The question addressed here is at which pressure the lattice parameter c of Zn2GeSnN4 (Pc) reaches 8.4477 Å, within 0.0060 Å, and it is answered by PET-OMat-S+D3(BJ) calculations in UPET. Calculations are available only at 0, 2.5, 5 and 7.5 GPa, so the answer can be given only in terms of these settings.

The search begins at 0 GPa, where the calculation yields 8.4894 Å. It is established that pressure usually shortens the lattice parameters. As the value found up to this point is too high, the search continued at 5 GPa, where the calculation gave 8.4013 Å.

From a straight line through the last two results, the target should be reached at about 2.4 GPa, and the run at the nearest available setting, 2.5 GPa, yields 8.4441 Å. With this value inside the tolerance, the search is complete, having taken three runs in total.

Taken together, the runs of this section appear in the following table in chronological order.

| pressure (GPa) | c (Å) |
|---|---|
| 0 | 8.4894 |
| 5 | 8.4013 |
| 2.5 | 8.4441 |